PbS (rock salt), volume per atom. Want 25.3 Å³, within 0.1 Å³. Will scan biaxial strain in the (111) plane. PBEsol calculations in VASP. Settings are limited to -1.5, 0, +1.5 and +3 %. Other values cannot be run.

Started at +1.5 %. Result: 26.0 Å³.

0 % is next, because stretching a crystal usually gives it more volume and the value so far is too high. It gives 25.7 Å³.

From a straight line through the last two results: about −2.0 %. Nearest setting, −1.5 %, gives 25.3 Å³.

Result at −1.5 % is 25.3 Å³. That meets 25.3 Å³. Stopping here.